The aim is to find the pressure at which the change in volume per atom of AlB3N4 (Pmm2) reaches -3.00 %, within 0.30 %. This is determined by a series of LDA calculations in CP2K 2026.2. Calculations are available only at the following settings: 1, 2, 3 and 4 GPa.

The initial setting is 3 GPa. This gives -7.44 %.
The value is too low. Since one run alone does not indicate the direction, a further calculation is performed at 2 GPa. It yields -5.55 %.
According to a linear estimate based on the last two runs, the target should be met at about 0.7 GPa. At 1 GPa, the nearest setting that can be used, the result is -3.20 %.
The result lies within the tolerance, so the search is concluded.